### Solving for pressure: the mean nearest-neighbour distance of LiZn4Bi2P (P4/mmm)

Which pressure yields a mean nearest-neighbour distance of 2.5614 Å (within 0.0060 Å) for LiZn4Bi2P (P4/mmm)? We answer with PET-MAD-S 1.6 calculations in UPET. Only 0, 1.5, 3 and 4.5 GPa are available as settings for the runs.

We start at 0 GPa and obtain 2.6450 Å. We know that pressure usually brings the atoms closer together. With the current value too high, this points to 3 GPa, which yields 2.5739 Å. That moves toward the target but falls short, so the next run is at 4.5 GPa, which yields 2.5421 Å. Between the neighbouring settings 3 GPa and 4.5 GPa the result passes the target 2.5614 Å, but neither run lands within the tolerance. Of the two, 3 GPa gives the closer value, 2.5739 Å. Interpolating linearly, we place the target at roughly 3.6 GPa.